### Strain along [0001] under uniaxial stress as a control on the effective hole mass of WS2 (R3m)

The task: find the strain along [0001] under uniaxial stress at which WS2 (R3m) has an effective hole mass of 0.588 mₑ, within 0.005 mₑ. We calculate with PBE+D3(BJ) in GPAW. Runs are available at -1, 0, +1 and +2 % and at no other setting, so the answer must be one of these.

Our first setting is +1 %. It gives 0.650 mₑ. That is too high, and one run does not show which way to go, so we try 0 %. It gives 0.619 mₑ. If we draw a straight line through the last two results, it hits the target near −1.0 %. At −1 %, the nearest setting, we obtain 0.588 mₑ. This result meets the target within the tolerance, and the search ends.